**InTe (rock salt): finding the pressure that gives the wanted maximum zone-centre phonon frequency without LO shift**

The task: find the pressure at which InTe (rock salt) has a maximum zone-centre phonon frequency without LO shift of 93.86 cm⁻¹, within 1.00 cm⁻¹. We use PET-OMat-S in UPET 0.3.1 for each run. Pick from 0, 1, 2, 3 and 4 GPa. Those are the only settings we can run.

At 2 GPa, the first run gives 81.84 cm⁻¹. This is below the target. One point alone shows no direction, so we add a run at 3 GPa. It gives 89.20 cm⁻¹. From the last two runs, a linear estimate puts the target at about 3.6 GPa. We take 4 GPa, the closest available. It gives 94.03 cm⁻¹. The search ends here, after three runs, since this result meets the target within the tolerance.

The table below lists all of these runs, in the order they were made.

```
pressure (GPa)  max. phonon at Γ, no LO shift (cm⁻¹)
2                                              81.84
3                                              89.20
4                                              94.03
```